Finding the pressure at which LaInN2 (P4/mmm) reaches a chosen mean nearest-neighbour distance

Calculations with r2SCAN in VASP are used to find out which pressure brings the mean nearest-neighbour distance of LaInN2 (P4/mmm) to 2.44 Å, to within 0.01 Å. Calculations can only be carried out at the following settings: 0, 3, 6 and 12 GPa.

The value at 0 GPa, the first setting tried, is 2.49 Å. At this stage the value is too high. Since pressure usually brings the atoms closer together, the search moved to 6 GPa, and the calculation there gave 2.46 Å.

A straight line through the last two runs reaches the target at about 10.0 GPa. The nearest setting available is 12 GPa, which gives 2.44 Å. The result is within the tolerance, so the search is complete after three runs.